This search looks among 10 crystals of space group C2 for one with a maximum zone-centre phonon frequency without LO shift of 938.87 cm⁻¹, within 20.00 cm⁻¹. Candidates are calculated one by one with PBEsol in VASP. For each candidate, earlier calculations provide the mean nearest-neighbour distance. These values are given in the table.

| candidate | mean nearest-neighbour distance (Å) |
|---|---|
| ZnCu2SiSe2S2 | 2.2446 |
| In2Cu2SeS3 | 2.3474 |
| LiCu4BiO4 | 1.8837 |
| HfSi2O6 | 1.6588 |
| ZrSi2O6 | 1.6622 |
| ZrSi3Ge2N8 | 1.7710 |
| AgAsO2 | 1.8958 |
| TiSi2O6 | 1.6468 |
| LaYSi2O7 | 1.7577 |
| Zr2HfO6 | 1.9453 |

For crystals of space group C2, earlier results link the mean nearest-neighbour distance and the maximum zone-centre phonon frequency without LO shift. A larger mean nearest-neighbour distance mostly means a lower maximum zone-centre phonon frequency without LO shift. The choice of candidates follows this rule.

ZnCu2SiSe2S2 is the first candidate. It gives 473.48 cm⁻¹.

This is under the target. Next is LiCu4BiO4, with a smaller mean nearest-neighbour distance of 1.8837 Å. The result is 608.64 cm⁻¹.

This is too low, so the next candidate has a smaller mean nearest-neighbour distance: TiSi2O6, with 1.6468 Å. It gives 1092.96 cm⁻¹.

A straight line through the last two points suggests a mean nearest-neighbour distance of about 1.7222 Å. The candidate left that comes nearest is LaYSi2O7, with 1.7577 Å. It gives 993.71 cm⁻¹.

A straight line through the last two results puts the target at a mean nearest-neighbour distance of about 1.8190 Å. Of the candidates left, ZrSi3Ge2N8 comes nearest, with 1.7710 Å. It gives 939.32 cm⁻¹.

This is the crystal we were looking for. No more candidates are needed.